I look for the biaxial strain in the (001) plane that gives CoSi2 (fluorite) a volume per atom of 12.801 Å³, within 0.020 Å³. Method: PBEsol, run in GPAW. My choice is limited to -2, -1, 0, +1 and +2 %.

I begin with +1 % and get 12.700 Å³. I need to correct a value that is too low. Given that stretching a crystal usually gives it more volume, the setting to try is +2 %. It yields 12.813 Å³. That is within the tolerance, so I stop here.